Among 12 crystals that contain bismuth, one with an effective electron mass of 0.462 mₑ, within 0.010 mₑ, is to be found. Candidates are calculated one at a time with r2SCAN+D3(BJ) in the unnamed code. Known minimum direct gap of the candidates, from previous calculations:

| candidate | structure | minimum direct gap (eV) |
|---|---|---|
| Bi2Te3 | R3m | 0.6 |
| Bi2TeS2 | R-3m | 1.5 |
| SiBiTe3 | R-3 | 1.1 |
| Bi4Te4SeS | P2/m | 0.6 |
| BiBrO | Pnma | 3.3 |
| InBiS3 | R3m | 1.5 |
| Bi4Sb2Te9 | C2/m | 0.6 |
| CaBiAsO6 | P312 | 2.5 |
| BiBr | C2/m | 1.0 |
| BiSbTe3 | P2/m | 0.5 |
| Bi4TeSe5 | Cm | 0.6 |
| KSn2BiO6 | C2/m | 2.5 |

Among crystals that contain bismuth, a larger minimum direct gap has mostly gone with a larger effective electron mass in earlier results. The choice is guided by this. For Bi2TeS2, taken first, the effective electron mass is 0.188 mₑ. The value lies below the target. A larger minimum direct gap is therefore sought, and BiBrO, at 3.3 eV, gives 0.591 mₑ. The value lies above the target. A smaller minimum direct gap is therefore sought, and CaBiAsO6, at 2.5 eV, gives 0.457 mₑ. This crystal meets the target. The search was completed in three runs.